Finding the share of Pt replaced by Pd that gives PtSi2 (Pnnm) a chosen lattice parameter a

The aim is to find the share of Pt replaced by Pd at which the lattice parameter a of PtSi2 (Pnnm) reaches 5.593 Å, within 0.008 Å. Calculations with MACE-MPA-0 in MACE 0.3.16 answer this. The available runs cover the settings 0, 25, 50, 75 and 100 %. No other setting can be run.

The search begins at 25 %, which gives 5.643 Å. This value is too high. A single run does not show which way to go, so a second run is made at 0 %. It gives 5.596 Å. The run at 0 % gives 5.596 Å, which meets the target. In total, two runs were needed.